Among 12 crystals that contain indium, the aim is to find one whose band gap is 0.903 eV, within 0.090 eV. Each candidate is calculated in turn with HSE03 using VASP. The calculations start from structures that had already been relaxed with PBEsol.

For each candidate, the mean atomic mass is already known:

| candidate | structure | mean atomic mass (u) |
|---|---|---|
| AlIn3N4 | R-3m | 53.43 |
| GaInSb2 | P-4m2 | 107.02 |
| InAs | wurtzite | 94.87 |
| Ga2InAs3 | I-4m2 | 79.84 |
| YSc3InN5 | R3m | 40.86 |
| YSc2InN4 | I4/mmm | 43.71 |
| InBSb2 | P-4m2 | 92.29 |
| GaIn3Te4 | I-42m | 115.57 |
| Al2InAs2P | P3m1 | 58.27 |
| AlIn2N3 | P3m1 | 49.77 |
| InNi2SbO6 | R3 | 45.00 |
| NaInO2 | R-3m | 42.45 |

For crystals that contain indium, earlier results suggest that the band gap is mostly smaller where the mean atomic mass is higher. The choice of candidates follows this trend.

1. The calculation for InNi2SbO6, the first candidate, gives 2.324 eV.
2. To bring the value down, a crystal with a higher mean atomic mass is chosen: InBSb2, at 92.29 u. It gives 0.000 eV.
3. Joining the last two results with a straight line points to a mean atomic mass of roughly 73.92 u. Of those left, Ga2InAs3, at 79.84 u, is nearest. It gives 0.758 eV.
4. The value falls short of the target. Next is Al2InAs2P, which has a lower mean atomic mass (58.27 u), and it gives 1.454 eV.

The search ended without a match. Judging by the results so far and the rule that guided the search, the wanted crystal should have a mean atomic mass between 58.27 u and 79.84 u, but none of the untried candidates falls in that range. The closest result was that of Ga2InAs3, at 0.758 eV.